To find which of 8 crystals of space group C2/m reaches a band gap of 2.09 eV within 0.10 eV, we ran WC calculations in ABINIT, one candidate at a time. The crystal structures had been relaxed with r2SCAN before these calculations. We used the known mean atomic mass of the candidates, listed here.

| candidate | mean atomic mass (u) |
|---|---|
| LuGaO3 | 59 |
| V2Zn2O7 | 31 |
| NaN3 | 16 |
| V2ZnO6 | 29 |
| LiN3 | 12 |
| HfPtSn2Se8 | 104 |
| Hf4Ti4C5 | 74 |
| Si3SnO8 | 28 |

Earlier results had shown that, for crystals of space group C2/m, the mean atomic mass and band gap mostly move in opposite directions, a higher mean atomic mass going with a smaller band gap. This informed the choice.

We started with Hf4Ti4C5, which gave 0.00 eV. The result fell short of the target, so we went to V2Zn2O7, whose mean atomic mass of 31 u is lower. It gave 2.03 eV. That matched the target of 2.09 eV, and no further crystals were checked.